**Solving for strain along [010] under uniaxial stress: the mean nearest-neighbour distance of SiGe (Pm)**

At which strain along [010] under uniaxial stress does the mean nearest-neighbour distance of SiGe (Pm) reach 2.4132 Å, within 0.0004 Å? SevenNet-0 calculations in SevenNet 0.13.0 answer this. The set of possible settings consists of -1.6, -0.8, 0, +0.8 and +1.6 % and nothing in between.

The first run, at 0 %, gives 2.4097 Å. The current result is too low. We use the fact that stretching a crystal usually moves its atoms apart and choose +0.8 % as the next setting. This run gives 2.4124 Å.

Still short of the target, we step further to +1.6 %, which returns 2.4133 Å. With this run the target 2.4132 Å is met within the tolerance. The search is complete after three runs.